## A target formation energy among crystals of space group I-4m2

Among 9 crystals of space group I-4m2, we look for a formation energy of -3.294 eV/atom with a tolerance of 0.080 eV/atom. The formation energy of each candidate is calculated with MACE-MPA-0 in MACE 0.3.16, one at a time.

Each candidate's mean nearest-neighbour distance is known from earlier calculations. The values are:

| candidate | mean nearest-neighbour distance (Å) |
|---|---|
| ScGeSbSe4 | 2.757 |
| ZrTiO4 | 2.014 |
| Si3Ge5Pb2 | 2.493 |
| MgHg4S5 | 2.562 |
| Sc3Ta2N3O4 | 2.033 |
| CaCoNiSb2 | 2.667 |
| SnSb2Te4 | 3.053 |
| SrTiNiAs2 | 2.647 |
| Mg2ZnSe2S | 2.496 |

The choice is guided by earlier results for crystals of space group I-4m2. In these, the crystals with a larger mean nearest-neighbour distance mostly also have a higher formation energy.

We start with CaCoNiSb2, which gives -0.369 eV/atom. This is too high, so the next candidate should have a smaller mean nearest-neighbour distance. We take ZrTiO4, whose mean nearest-neighbour distance is 2.014 Å. It gives -3.325 eV/atom. This matches the target of -3.294 eV/atom within the tolerance, so this crystal is the one we are looking for.